At which biaxial strain in the (100) plane does Ge2Sb2Te3Se2 (Cm) attain an in-plane stress of 0.9 GPa within 0.2 GPa? I address this question with PBEsol in GPAW. The settings available to me were -1.5, -0.75, +0.75 and +1.5 %, and I have no results in between.

I start at -0.75 % and obtain -0.9 GPa.

At this point my result was too low. It is known that more stretching needs more tensile stress, so the next setting I chose was +0.75 %, and it yielded 0.8 GPa. The result agrees with 0.9 GPa within the tolerance, which concluded the search. In total I made two runs.